Here we search for the biaxial strain in the (001) plane that brings the density of CdS (zinc blende) to 4.91 g/cm³ within 0.01 g/cm³, using PBEsol in GPAW. We can only run the calculation at the following settings: -3, -2, -1 and 0 %.

We begin with 0 %, which gives 4.88 g/cm³.

The current value is too low, and since stretching a crystal usually lowers its density, we choose -1 % for the next run. It yields 4.90 g/cm³. Since this lies within the tolerance, we stop here.